We want to find the pressure at which AlAs (zinc blende) has a Poisson's ratio of 0.2849, allowing 0.0030 either way. Each run is a calculation with PBEsol in Quantum ESPRESSO. Runs are available at 0, 2, 4 and 8 GPa and at no other settings.

Starting at 4 GPa, the calculation returns 0.3020. That is too high. With one run we cannot yet tell which way to go, so we try 8 GPa next and get 0.3288. The straight line through our last two points crosses the target near 1.4 GPa. Running at 2 GPa, the closest setting, gives 0.2857. This lies within the tolerance, so we are done.